One candidate at a time, PBEsol calculations in VASP 6.6.1 give the electronic permittivity of 13 crystals that contain magnesium, until one reaches 4.22 within 0.10.

Earlier calculations give the band gap of each candidate, listed below.

```
candidate,structure,band gap (eV)
Mg2Zn3SeS4,I-4m2,2.30
Mg2NbAlO6,Fm-3m,1.66
Sr2MgMoO6,I4/m,2.24
Mg6SeS5,P31m,3.14
NaLiMg2F6,Amm2,6.91
MgBe2As2,P-3m1,0.33
MgZnGa4O8,F-43m,2.80
MgZnO2,P4mm,1.82
Mg2Zn2CdSe5,I-4m2,1.36
SrMg2N2,P4mm,1.16
MgZn2SeS2,Imm2,2.00
Mg3CdS4,P-43m,2.62
MgBe3Te4,P-43m,1.98
```

In crystals that contain magnesium, earlier results link a larger band gap mostly to a lower electronic permittivity. This trend guides which candidate comes next.

We start with Mg2Zn3SeS4, which gives 5.37. The result is too high. Next is Mg6SeS5, whose band gap is larger (3.14 eV), giving 4.23. This lies within tolerance, so this crystal is the one sought.